The question was at which biaxial strain in the (001) plane the minimum direct gap of HBr (Cmc2_1) reaches 5.838 eV, within 0.007 eV. I answered it with HSE06@PBE calculations in GPAW. These calculations start from structures that had already been relaxed with r2SCAN+D3(BJ). Runs are possible at -2.4, -1.2, 0, +1.2 and +2.4 % and at no setting in between.

First I tried 0 % and got 5.873 eV. The value was above the target, so I added a run at +1.2 % to see the direction. That gave 5.908 eV.

The last two runs, joined by a straight line, point to roughly −1.2 %. I used −1.2 %, the closest available, and it gave 5.838 eV. This lands close enough to the target of 5.838 eV, and the search ended after three runs.